For MoTe2 (P6_3/mmc), we searched for the number of layers that brings the band gap to 1.61 eV, allowing a deviation of 0.02 eV, using GLLB-SC as implemented in GPAW. The crystal structures had been relaxed with rev-vdW-DF2 before these calculations. Runs are available at 1, 2, 3 and 4 layers and at no other settings.

Beginning at 3 layers, we find 1.33 eV.

Since the result is too low and one run alone does not show the direction, a second run followed at 4 layers. It yields 1.25 eV.

We had moved the wrong way, so the next run was placed at 2 layers, on the other side. The result is 1.46 eV.

The result moved toward the target without reaching it, so the next run goes further, to 1 layer. It yields 1.61 eV.

That result lies within the tolerance, and no further runs were needed. The search took four runs in total.

The runs are gathered below, in the same order in which they were performed.

\begin{tabular}{lr}
\hline
layers & band gap (eV) \\
\hline
3 & 1.33 \\
4 & 1.25 \\
2 & 1.46 \\
1 & 1.61 \\
\hline
\end{tabular}